Task: find which of 8 crystals that contain antimony has a minimum direct gap of 0.612 eV within 0.070 eV, calculating the minimum direct gap with PBEsol+D3 in GPAW for one candidate at a time. The geometries come from an earlier relaxation with PBE.

The table gives the known mean atomic mass for every candidate.

```
candidate      structure  mean atomic mass (u)
LiBeSb          P6_3/mmc                 45.90
GaSbO4            P3_121                 42.58
Al2In2SbAs2P        Pmm2                 73.27
B4Sb3P              Amm2                 54.94
GaAlSb2             P3m1                 85.06
Na2SbH2Cl             Pm                 34.20
Al3Ga3Sb3As2P       P31m                 69.68
Al4Sb3P             Amm2                 63.02
```

Among crystals that contain antimony, a higher mean atomic mass has mostly gone with a smaller minimum direct gap in earlier results, and the choice follows this.

1. Start with GaAlSb2: 0.160 eV.
2. Too low. Next is Al2In2SbAs2P, whose mean atomic mass is lower (73.27 u). Result: 0.336 eV.
3. The last two results, joined by a straight line, point to a mean atomic mass near 54.78 u. B4Sb3P, at 54.94 u, comes nearest and gives 0.589 eV.

This crystal is therefore the answer, found after three runs.